### Si6Ge7Sn (C2): setting the density by biaxial strain in the (100) plane

The goal is the biaxial strain in the (100) plane at which Si6Ge7Sn (C2) has a density of 4.277 g/cm³, to within 0.005 g/cm³. Runs use PET-OMAD-S in UPET. The calculations can be run at -1, -0.5, 0, +0.5 and +1 % and at no other settings.

The search begins at -0.5 %, with a result of 4.299 g/cm³. So far the result is too high. It is known that stretching a crystal usually lowers its density, so 0 % is the next setting to try. It gives 4.274 g/cm³. With this result inside the tolerance, the search is complete.